This search concerns 11 films that contain tellurium, of which one with an electron affinity within 0.09 eV of 3.96 eV is to be found. Each candidate is evaluated separately in CP2K 2026.2 with PBE.

The band gap of each candidate is known from earlier calculations and is listed below.

```
candidate,crystal structure,film,band gap (eV)
Pb3TeSeS(11-20),P3m1,4.4 Å,1.5
Pb5TeS4(010),C2/m,8.6 Å,1.3
LiGaTe2(11-20),R3m,6.6 Å,1.1
ZnCdHgTe3(010),Imm2,11.4 Å,1.1
CaHfTeO2(100),I4mm,7.6 Å,1.1
Sc2GeTe2Se2(100),Imm2,8.6 Å,0.5
Zn2TeS(110),–,"9 Å, S at the surface",1.1
SrTe(110),rock salt,18.7 Å,1.5
Zn2TeSe(11-20),P3m1,8.4 Å,1.8
ReMoTe2S2(110),Imm2,10.2 Å,0.2
InAuTe2(11-20),R3m,4.6 Å,1.5
```

In earlier results for films that contain tellurium, the band gap and the electron affinity mostly move in opposite directions: a larger band gap goes with a smaller electron affinity. This trend is used in selecting the next candidate.

ReMoTe2S2(110) was calculated first and yielded 4.43 eV.

As the last result is too high, Sc2GeTe2Se2(100), with a larger band gap (0.5 eV), was calculated next and gave 4.09 eV.

Since the value was above the target, LiGaTe2(11-20) was tried next, with a larger band gap of 1.1 eV. The result was 3.96 eV.

The result lies within the tolerance, and the crystal is taken as the one that was looked for.